### Finding the pressure that gives Al2Fe3Mo3C2 (P-4m2) a wanted mean nearest-neighbour distance

Our aim is to tune the pressure until the mean nearest-neighbour distance of Al2Fe3Mo3C2 (P-4m2) equals 2.0931 Å within 0.0010 Å, with every step computed using MACE-MPA-0 in MACE 0.3.16. In answering it, we can draw only on calculations at 0, 2, 4 and 8 GPa, the settings at which runs are possible.

We begin at 0 GPa, where the calculation yields 2.1056 Å. The result up to this point is too high. It is known that pressure usually brings the atoms closer together, so the setting has to be shifted accordingly, and with 2 GPa the calculation gives 2.0991 Å.

If the last two results are joined by a straight line, the target falls at about 3.8 GPa. The closest setting on offer is 4 GPa, which gives 2.0932 Å. The result is close enough to the target value of 2.0931 Å to fall within the tolerance, and the search is complete after three runs.